Finding a crystal with a wanted transverse speed of sound among crystals that contain potassium

Among 9 crystals that contain potassium, one with a transverse speed of sound of 1.371 km/s, within 0.080 km/s, is sought. Candidates are calculated one at a time with PBEsol in VASP.

The known mean atomic masses of the candidates are listed below.

| candidate | mean atomic mass (u) |
|---|---|
| KN3 (R-3m) | 20 |
| KMgP (P4/nmm) | 31 |
| CsKI2 (P4/mmm) | 106 |
| KZnP (P6_3/mmc) | 45 |
| K2AuSb (Cmcm) | 99 |
| K4H3Cl (Pm-3m) | 24 |
| K2MgH2F2 (I4/mmm) | 20 |
| KCu3O2 (R-3m) | 44 |
| KNa3Br4 (Pm-3m) | 53 |

Earlier results for crystals that contain potassium link mean atomic mass and transverse speed of sound: where the mean atomic mass is higher, the transverse speed of sound is mostly lower. This rule guides the search. The first calculation, for K2MgH2F2, gives 3.142 km/s. Too high, so the search moves to a higher mean atomic mass. CsKI2, at 106 u, gives 1.186 km/s. By a straight line through the last two results, the target lies at a mean atomic mass of roughly 98 u. Next is K2AuSb (99 u), with a result of 1.321 km/s. This crystal meets the target within the tolerance, which ends the search.